For SiC (P-6m2), the biaxial strain in the (0001) plane is varied until the mean nearest-neighbour distance comes within 0.003 Å of 1.822 Å, with each setting calculated in VASP at the r2SCAN+rVV10 level. Only the settings 0, +1.2, +2.4 and +3.6 % are available for runs.

Starting at +3.6 %, the first result is 1.841 Å. The next setting is +2.4 %, since the value so far is too high and stretching a crystal usually moves its atoms apart. The run with +2.4 % returns 1.820 Å. The search therefore ends, the target of 1.822 Å having been reached within the tolerance after two runs. An exact value of 1.822 Å is expected at roughly +2.51 %, as estimated by interpolation between runs.